We look for the pressure that brings the band gap of CdS (zinc blende) to 1.78 eV (tolerance 0.01 eV), calculating with PBE in the unnamed plane-wave code. Runs are only possible at the settings -2, -1, 0, 3, 7, 15, 30, 50, 75 and 100 GPa.

A first run at 0 GPa yields 1.04 eV. This falls short of the target. A run at -1 GPa is needed to see which way to go, and it yields 1.00 eV. A straight line through the two latest runs hits the target near 18.5 GPa, so the next run is at 15 GPa. It gives 1.42 eV. A straight line through the last two runs reaches the target at about 28.7 GPa. The nearest available setting is 30 GPa, which gives 1.59 eV. From a linear estimate the target lies at about 46.8 GPa. Running at the nearest setting, 50 GPa, yields 1.71 eV. Not far enough yet. Going further, to 75 GPa, gives 1.78 eV. The run at 75 GPa gives 1.78 eV, which meets the target of 1.78 eV. In total this needed six runs.

All runs from this page are collected below in the order they were carried out.

<table>
<tr><th>pressure (GPa)</th><th>band gap (eV)</th></tr>
<tr><td>0</td><td>1.04</td></tr>
<tr><td>-1</td><td>1.00</td></tr>
<tr><td>15</td><td>1.42</td></tr>
<tr><td>30</td><td>1.59</td></tr>
<tr><td>50</td><td>1.71</td></tr>
<tr><td>75</td><td>1.78</td></tr>
</table>